We had 12 crystals that contain magnesium and wanted one with a formation energy of -2.2619 eV/atom, give or take 0.0800 eV/atom. Each candidate took its own PBEsol calculation in Quantum ESPRESSO 7.5, one after the other. For every candidate the mean atomic mass was on hand from the start, listed in the table below.

```
candidate,mean atomic mass (u)
MgGeN2 (Pna2_1),31
KMgNiIO6 (P312),34
Mg2Cd4Te5Se (Pmm2),101
CaMg7O2F12 (Pm),21
Mg3HgTe4 (R3m),98
MgCO3 (R-3c),17
Mg5CdSb4 (P-42m),72
MgAl2Cu (Cmcm),35
Mg2Zn3Cd3O8 (P3m1),44
MgZn2O3 (P6_3mc),34
Mg2FeF6 (Fm-3m),24
Mg3Zn2S5 (C2/m),36
```

Earlier results for crystals that contain magnesium showed that those with a higher mean atomic mass mostly had a higher formation energy. We used that to guide the choice. The search began with CaMg7O2F12, at -3.3743 eV/atom. Since the result was below the target, we moved to a higher mean atomic mass and took Mg5CdSb4 (72 u), which gave -0.1828 eV/atom. The linear estimate from the last two results gave a mean atomic mass of about 39 u for the target. Nearest among the rest was Mg3Zn2S5, at 36 u, with a result of -1.1084 eV/atom. The value was too high. Next came Mg2FeF6, a crystal with a lower mean atomic mass (24 u), and it gave -2.2144 eV/atom. This was the crystal we wanted, so we stopped there.